# Adjusting the minimum direct gap of Ga3InO6 (R3) by biaxial strain in the (0001) plane

We want to find the biaxial strain in the (0001) plane at which the minimum direct gap of Ga3InO6 (R3) comes to 3.596 eV, to within 0.030 eV, and use HSE06@PBE calculations in GPAW for this purpose. The geometries entering these calculations come from an earlier relaxation with LDA. The calculations can only be run at the following settings: 0, +1, +2 and +3 %.

The first run, at 0 %, gives 4.175 eV.

Since the first run, made at the end of the range, gave a value that was too high, every setting that could lower it lies on the same side. We take +2 % next and find 3.871 eV.

A linear estimate based on the last two runs places the target at roughly +3.8 %. At +3 %, the closest setting we can use, the result is 3.615 eV.

This result is close enough to the target of 3.596 eV, and the search stops after three runs.